### Finding the biaxial strain in the (0001) plane that gives Zn3Ag (P-6m2) a chosen density

For Zn3Ag (P-6m2), the density depends on the biaxial strain in the (0001) plane. The search seeks a density of 7.994 g/cm³, within 0.020 g/cm³. The calculations use Quantum ESPRESSO with PBE. The possible settings are 0, +1.2, +2.4 and +3.6 %. Values between them were not calculated.

The search starts at 0 %. This gives 8.099 g/cm³. So far the value was too high. The search moved to +1.2 % because stretching a crystal usually lowers its density. This run gave 7.988 g/cm³. The result lies within the tolerance. No further runs were needed. Interpolation between the runs gives exactly 7.994 g/cm³ at about +1.14 %.